The task is to pick out, among 11 crystals that contain potassium, one with a band gap of 4.219 eV, within 0.200 eV. Each candidate is calculated in turn with r2SCAN+rVV10 in VASP 6.6.1. The structures themselves were not optimized in this step but had already been relaxed with PBEsol.

The table below lists the mean atomic mass of each candidate, which is already known.

| candidate | structure | mean atomic mass (u) |
|---|---|---|
| KSeCN | Pbcm | 36.02 |
| KNa2N9 | C2/m | 17.60 |
| K3NbO8 | I-42m | 28.18 |
| CsKSnN2 | P-4m2 | 63.75 |
| KHf2FeO6 | Amm2 | 54.79 |
| K2BaS2 | P-3m1 | 55.93 |
| KScHf2O6 | Amm2 | 53.70 |
| KNaAlIn | F-43m | 50.97 |
| KCSN | Pbcm | 24.29 |
| K2CdHgCl6 | P4/mmm | 60.39 |
| KLaHf2O6 | Amm2 | 63.10 |

Earlier results for crystals that contain potassium offer a useful guide: among them, a higher mean atomic mass mostly goes with a smaller band gap. That pattern shapes the choice of which candidate to try. The first candidate is KHf2FeO6, and its band gap comes out at 1.084 eV. Since the value is below the target, the search moves to a crystal with a lower mean atomic mass, namely K3NbO8 (28.18 u), which gives 3.278 eV. The result falls short, which calls for a crystal with a lower mean atomic mass. The choice falls on KNa2N9, at 17.60 u, and the calculation gives 4.515 eV. Following a straight line through the last two points leads to a mean atomic mass of about 20.13 u. The best match left is KCSN, with 24.29 u, and the calculation returns 4.382 eV. With that, the target of 4.219 eV is met within the tolerance, and the search has found its crystal after four runs.